The target is an effective hole mass of 0.39 mₑ (within 0.01 mₑ) for RbAu3Se2 (P-3m1). Calculations with LDA+SOC in GPAW 26.7.0 locate the required biaxial strain in the (0001) plane. The structures used here come from relaxations with PBEsol. Within this study, simulations are restricted to 0, +1.2, +2.4 and +3.6 %.

Starting from +2.4 %, the result is 0.42 mₑ.

Above target after one run, the search continues at +3.6 %, with a result of 0.45 mₑ.

From a straight line through the two latest results, the target lies near +1.2 %. We use +1.2 %, the closest setting, and obtain 0.39 mₑ.

This value is within the tolerance, and the search stops here after three runs.

The table below collects every run reported here, ordered as carried out.

| strain (%) | hole mass (mₑ) |
|---|---|
| 2.4 | 0.42 |
| 3.6 | 0.45 |
| 1.2 | 0.39 |